Search over share of In replaced by Ga for a set lattice parameter a of In4SbP3 (P-43m)

Aim: find the share of In replaced by Ga at which In4SbP3 (P-43m) has a lattice parameter a of 5.920 Å (tolerance 0.020 Å). Method: PBEsol+D3(BJ)-ATM, run in the unnamed plane-wave code. Only 0, 25, 50, 75 and 100 % can be run, and nothing else is available.

First run at 75 %: 5.666 Å. Too low so far, and one run does not show which way to move. Second run at 100 %: 5.560 Å. Drawing a straight line through the last two points puts the target near 15 %. The closest setting on offer is 25 %. Result: 5.877 Å. Moving on in the same direction to 0 %, since the last step fell short, gives 5.984 Å. Result: no setting found. 0 % and 25 % bracket the target of 5.920 Å but both miss it by more than the tolerance, and no setting lies between them. Best is 25 % (5.877 Å). Linear estimate for the target: about 15 %.

Summary of the runs above, earliest first.

```
share replaced (%)  a (Å)
75                  5.666
100                 5.560
25                  5.877
0                   5.984
```